## Screening crystals that contain selenium by band gap

Task: pick out, from 13 crystals that contain selenium, one with a band gap of 0.97 eV (within 0.10 eV). The band gap comes from r2SCAN+D4 runs in the unnamed code, one crystal per run. The calculations used structures already relaxed with a different method, r2SCAN.

The known values of mean atomic mass for the candidates are as follows.

```
candidate      structure  mean atomic mass (u)
Cd3SeS2            P-3m1                 80.05
MgCd2Se3              Cc                 81.01
Li2AlInSeS3           P1                 41.35
ZnHgTeSe            P3m1                118.14
CaMg3Se4              Cm                 53.61
GaInSe3             C2/m                 84.29
ZnAlGaSe4            I-4                 68.28
Mg4ZnHgSe2S4          Cm                 54.11
Cd6TeSe2S3            Cm                 88.02
Mg5HgSe2S4            Cm                 50.69
CuAg2Se3C3N3          Cm                 49.52
Mg3Zn2HgSe2S4         Cm                 57.54
MgZnSe2             P3m1                 61.91
```

Among crystals that contain selenium, a higher mean atomic mass mostly goes with a smaller band gap. We use this to choose the next candidate.

1. Start with ZnAlGaSe4. The calculated band gap is 2.54 eV.
2. The result is above the target. We move to Cd6TeSe2S3, with a higher mean atomic mass of 88.02 u. Its result is 0.95 eV.

The search ends here. This crystal is the one.